## Search among crystals that contain silicon for a given formation energy

The question is which of 12 crystals that contain silicon reaches a formation energy of -2.337 eV/atom, with a tolerance of 0.090 eV/atom. Candidates are calculated individually with PBE+U in VASP.

Known values of mean atomic mass for all candidates are listed here.

```
candidate	structure	mean atomic mass (u)
Eu2Cd2SiP	Pmmn	97.97
Cd2FeSiO5	P4/nmm	43.19
KFeSiO4	Pna2_1	26.72
Na2NiSiO4	Pc	24.59
GdCr4Si2	P4_2/mnm	60.20
Rb2CoSi2O6	C222_1	34.73
CaCo2Si2O8	P1	26.32
La2FeSiO6	P-1	45.77
NiCuSi2O6	C2/c	27.44
CrAg2SiO5	P4/nmm	41.76
Eu2Cu2PtSi5	Ibam	76.65
GdCo3Si2	Imma	65.04
```

In earlier results for crystals that contain silicon, the mean atomic mass and the formation energy mostly rise together: a higher mean atomic mass comes with a higher formation energy. This is used to select candidates. CaCo2Si2O8 is calculated first and gives -2.501 eV/atom. The result is too low, so the next candidate has a higher mean atomic mass: NiCuSi2O6, at 27.44 u. It gives -2.343 eV/atom. This crystal is the one that was looked for, and the search ends here.